Among 10 crystals that contain iron, one with a net spin moment per atom of 1.8 μB, within 0.1 μB, was sought. Each candidate was calculated in turn with PBE in SIESTA 5.4.2. Relaxed structures were taken from prior PBEsol calculations.

Before the search, the density of states near the Fermi level of each candidate was already known from earlier calculations:

| candidate | DOS within 0.2 eV of the Fermi level (states/eV per atom) |
|---|---|
| GaFe3 (Fm-3m) | 0.9 |
| Ga2FeCo (P4/mmm) | 0.7 |
| MnGaFe (P6_3/mmc) | 1.1 |
| Fe6GeAs (R-3m) | 0.8 |
| FeNi (CsCl type) | 1.6 |
| Fe2TeC (Pmc2_1) | 0.8 |
| Fe3Sn (Fm-3m) | 0.8 |
| FeSnBi2O6 (R3) | 0.3 |
| Fe3CoNiPd (Amm2) | 0.8 |
| Sr2VFeO6 (P4/mmm) | 0.3 |

For crystals that contain iron, earlier results indicated that the net spin moment per atom is mostly larger where the density of states near the Fermi level is higher. This was used to pick candidates.

The first candidate was FeSnBi2O6, with a net spin moment per atom of 0.4 μB.

The result was below the target, and the next candidate was chosen with a higher density of states near the Fermi level. This was MnGaFe (1.1 states/eV per atom), which gave 1.6 μB.

The value fell short of the target, so the search moved to a higher density of states near the Fermi level, taking FeNi (1.6 states/eV per atom). It gave 1.8 μB.

This was the crystal that had been looked for, and the search ended after three runs.